The aim was to find the strain along [001] under uniaxial stress that brings the transverse strain of Bi4AsIO4 (C2/m) to -0.304 %, within a tolerance of 0.030 %, on the basis of r2SCAN calculations carried out in the unnamed plane-wave code. Runs can be carried out only at -1.5, -0.75, +0.75 and +1.5 %, with no intermediate settings.

We began at +0.75 %, which yields -0.153 %.

With the current value too high, the choice of the next setting follows from the fact that a crystal that is stretched in one direction usually shrinks across it. Accordingly, +1.5 % is calculated next and yields -0.298 %. Since this is within the tolerance, the search is complete after two runs.